This search fixes the biaxial strain in the (0001) plane for which TaNbMoP3 (P3m1) reaches a volume per atom of 15.44 Å³, give or take 0.03 Å³. Calculations: PBEsol, VASP. The setup allows runs at -1, 0, +1 and +2 % and at no other settings.

First run at +1 %: 15.23 Å³.

So far the value is too low, and stretching a crystal usually gives it more volume. This points to +2 % as the next setting. It gives 15.42 Å³. This is within the tolerance, so the search stops here.